**Searching crystals of space group P3m1 for a chosen c-axis lattice thermal conductivity at 300 K**

The goal was to find, among 11 crystals of space group P3m1, a crystal with a c-axis lattice thermal conductivity at 300 K of 9.8 W/(m K), give or take 0.9 W/(m K). Candidates were calculated one by one with PET-OMAD-S in UPET. Earlier calculations had already given the Debye temperature of each candidate, as listed below.

<table>
<tr><th>candidate</th><th>elastic Debye temperature (K)</th></tr>
<tr><td>Cd2HgSe3</td><td>162.86</td></tr>
<tr><td>GaAlAs2</td><td>329.40</td></tr>
<tr><td>ZnBeS2</td><td>472.30</td></tr>
<tr><td>Zn2Cd2TeS3</td><td>222.38</td></tr>
<tr><td>Ga6Sb2AsP3</td><td>307.63</td></tr>
<tr><td>AlGaBiAs</td><td>218.75</td></tr>
<tr><td>AlIn3P4</td><td>314.82</td></tr>
<tr><td>ScAlInN3</td><td>675.68</td></tr>
<tr><td>AlIn3As4</td><td>249.24</td></tr>
<tr><td>AlIn3Sb4</td><td>203.78</td></tr>
<tr><td>Ga3SbP2</td><td>318.73</td></tr>
</table>

Among crystals of space group P3m1, a higher Debye temperature had mostly gone together with a higher c-axis lattice thermal conductivity at 300 K in earlier results. The search made use of this. The search began with Cd2HgSe3, which gave 1.1 W/(m K). The value was too low, pointing to a higher Debye temperature. The next candidate, Ga6Sb2AsP3 with 307.63 K, gave 9.2 W/(m K). This was the crystal in question, since its value lay within the tolerance of the target.